The share of Li replaced by Na at which the static permittivity of Li3TaSe3S (R3m) attains 3.36, to within 0.07, is to be determined. For this purpose, calculations are carried out with r2SCAN using the unnamed plane-wave code. The settings open to calculation are restricted to 0, 33.3, 66.7 and 100 %.

A value of 3.16 results from the first run, at 100 %.

The first run was made at the outermost setting available, and the value it gave lies below the target. Only settings on one side therefore remain, and the next run is made at 66.7 %, which gives 3.49.

Although the results for the neighbouring settings 66.7 % and 100 % lie on either side of the target of 3.36, both fall outside the tolerance. The best available result is therefore that for 66.7 %, namely 3.49. If the result is assumed to vary linearly between 66.7 % and 100 %, the target corresponds to about 80 %.